For CsYCdSe3 (Cmcm), the share of Se replaced by Te is changed until the lattice parameter c is 11.783 Å, within 0.040 Å. All runs are done with PBE in SIESTA 5.4.2. Only the values 0, 16.7, 66.7, 83.3 and 100 % can be sampled in the calculations.

The search begins at 16.7 %, which gives 11.416 Å. The value is too low. A second run, at 0 %, is needed to see which way to go. It gives 11.211 Å. The last two runs, joined by a straight line, point to about 47 %. At 66.7 %, the nearest available setting, the result is 11.478 Å. The direction was right, but the step was too small. A run further on, at 100 %, gives 11.875 Å. The results at 66.7 % and 100 % bracket the target. A run at 83.3 %, between them, gives 11.672 Å. We found no setting that fits. 83.3 % and 100 % are neighbouring settings, and their results bracket the target of 11.783 Å. Both fall outside the tolerance. 100 % gives the closest value, 11.875 Å. A straight line between the two results meets the target at about 92 %.